## On the share of Se replaced by S required for a given lattice parameter c of Ga2TeSe (P-6m2)

This section seeks the share of Se replaced by S that brings the lattice parameter c of Ga2TeSe (P-6m2) to 16.20 Å within 0.01 Å, using a series of PET-OMat-S+D3(BJ) calculations in UPET. The set of settings at which calculations were possible is limited to 0, 25, 50, 75 and 100 %.

Calculated at 50 %, the value is 16.10 Å. This value is too low. Since a single run does not indicate in which direction to proceed, a second calculation is made at 75 %, which yields 16.05 Å.

The last two results, joined by a straight line, indicate a setting of about 0 %. The next run uses the closest available value, 0 %, and gives 16.20 Å. This value meets the target of 16.20 Å within the tolerance, so no further runs are required.